Here the question is which of 10 crystals of four elements reaches a minimum direct gap of 2.12 eV within 0.09 eV, answered by calculating one candidate at a time with TPSS in VASP.

Earlier calculations provide the volume per atom of each candidate, as given in the table below.

| candidate | structure | volume per atom (Å³) |
|---|---|---|
| TaSi2BiO8 | I-4m2 | 11.697 |
| YScGaN3 | P3m1 | 11.896 |
| CaGaGeH | P3m1 | 17.450 |
| Ca2ZrPbO6 | P4/mmm | 14.619 |
| Mg3HgSe2S2 | P3m1 | 25.838 |
| Cd3TeSeS | P3m1 | 30.463 |
| K2Mg2SbP | P4mm | 29.041 |
| LaLuAl2O6 | P4/mmm | 10.214 |
| AlGaCu2O4 | P-3m1 | 10.603 |
| ScTaGe2O6 | Amm2 | 13.378 |

Since, for crystals of four elements, a larger volume per atom has mostly been found together with a smaller minimum direct gap, this trend served as a guide for the choice.

To begin, Mg3HgSe2S2 is taken, giving a minimum direct gap of 1.26 eV. Since the value falls short, a candidate with a smaller volume per atom comes next. That is CaGaGeH (17.450 Å³), which gives 1.00 eV. Contrary to the rule of thumb, the value for CaGaGeH lies further from the target, which indicates that the volume per atom alone does not decide the outcome. Since the value falls short, a candidate with a smaller volume per atom comes next. That is AlGaCu2O4 (10.603 Å³), which gives 2.11 eV. This crystal is therefore the one sought, and the search ends here.